Using LDA in SIESTA 5.4.2, we searched for the pressure at which SiGeO4 (P2_12_12) has a minimum direct gap of 2.654 eV, within 0.020 eV. We took the structures from earlier relaxations with PBE. Only 0, 2, 4 and 8 GPa are available as settings for the runs.

The first run, at 2 GPa, gives 2.769 eV. This is too high. To find the direction, we made a second run at 0 GPa, which gives 2.665 eV. This lies within the tolerance, which ends the search after two runs.